Mg2ZnHgS4 (I-42m): locating a target formation energy as a function of share of S replaced by Te

The share of S replaced by Te at which the formation energy of Mg2ZnHgS4 (I-42m) reaches -0.6196 eV/atom, within 0.0200 eV/atom, is determined from PBEsol calculations performed with the unnamed plane-wave code. Calculations were restricted to 0, 25, 50, 75 and 100 %.

The search is started at 25 %, where -0.8314 eV/atom is obtained.

Since the value is too low and its dependence on the setting is not yet known, a run at 75 % is added, giving -0.6264 eV/atom. The result falls within the tolerance, and the search was terminated at this point.